We want the lattice parameter a of W2SiC (R-3m) to equal 2.8889 Å, within 0.0009 Å. The setting we vary is the pressure. Each run is an r2SCAN calculation in the unnamed plane-wave code. Keep in mind that only a few settings are available. They are 0, 1.5, 3 and 4.5 GPa.

First we try 0 GPa. We obtain 2.9022 Å.

The current value is too high. Here the physics helps, since pressure usually shortens the lattice parameters. The next setting is therefore 3 GPa. It gives 2.8891 Å. We have hit the target within the tolerance. The search is over.